The change in volume per atom of BaMnSb2 (I4/mmm) is to be brought to -5.8 %, within 0.3 %, by adjusting the pressure. All runs use PBEsol in VASP 6.6.1. The admissible settings are limited to 1, 2, 3 and 4 GPa.

The first run, at 1 GPa, gives -2.1 %.

An extreme setting was used for the first run, and the resulting value exceeded the target. The remaining settings all lie on one side of it. Of these, 3 GPa came next and gave -5.9 %.

This meets the target within the tolerance. The search concludes after two runs.

An interpolation between the runs places the exact value of -5.8 % at approximately 2.95 GPa.